The question here concerns TiNiSi2 (P4/mmm): what strain along [001] under uniaxial stress brings its Fermi velocity to 4.19 ×10⁵ m/s, give or take 0.01 ×10⁵ m/s? Calculations with WC, carried out in Quantum ESPRESSO, provide the answer. It should be kept in mind that the geometries come from a prior relaxation with PBEsol. The settings available for the runs are limited to 0, +1, +2 and +3 %.

The first run, at 0 %, gives 4.25 ×10⁵ m/s.

An extreme setting was used for the first run, and the value it produced is too high. This leaves settings on one side only, and the natural next step is +2 %. That run gives 4.14 ×10⁵ m/s.

The linear estimate based on the two most recent runs is about +1.1 %. Since +1 % is the nearest setting available, we calculate there and find 4.20 ×10⁵ m/s.

This meets the target of 4.19 ×10⁵ m/s within the tolerance, and so the search is finished.